Calculations with PBEsol in Quantum ESPRESSO were used to determine the strain along [001] under uniaxial stress at which ScAlO3 (Cm) attains an effective hole mass of 2.61 mₑ, within 0.03 mₑ. Only the settings -3.6, -2.4, -1.2 and 0 % are accessible in the present set of runs.

Our initial setting of 0 % gives 3.22 mₑ. −2.4 % was tried next, because the first run, made at the end of the range of settings, gave a value that was too high and left candidates on one side only. It gave 2.79 mₑ. A straight line through the last two runs reaches the target at about −3.4 %. The nearest available setting, −3.6 %, gives 2.60 mₑ. Since this result is within the tolerance, no further runs were needed. In total, the search took three runs.

Below, each run discussed in this section is listed in the sequence in which it was made.

| strain (%) | hole mass (mₑ) |
|---|---|
| 0 | 3.22 |
| −2.4 | 2.79 |
| −3.6 | 2.60 |